The search covers 8 crystals that contain sulfur, with a target bulk modulus of 67.25 GPa and a tolerance of 0.70 GPa. Calculations are made with PBE in Quantum ESPRESSO, one candidate at a time.

The table below lists the volume per atom of every candidate, as obtained in earlier calculations.

| candidate | structure | volume per atom (Å³) |
|---|---|---|
| InS | rock salt | 22.970 |
| Ca2ZrHfS6 | R3 | 23.866 |
| Nb4CS2N | P-3m1 | 13.729 |
| Sn4Se3S | Pm-3m | 27.073 |
| CdS | wurtzite | 26.161 |
| HgS | wurtzite | 27.001 |
| CdS | zinc blende | 26.144 |
| MgCdSeS | P3m1 | 26.469 |

Among crystals that contain sulfur, a larger volume per atom has mostly been found together with a lower bulk modulus in earlier calculations, and the search is guided accordingly.

For CdS (wurtzite), the first candidate, the bulk modulus comes out as 53.11 GPa.

The result is too low. Ca2ZrHfS6, whose volume per atom is smaller at 23.866 Å³, follows and gives 67.28 GPa.

This matches 67.25 GPa within the tolerance, so the search is concluded with this crystal.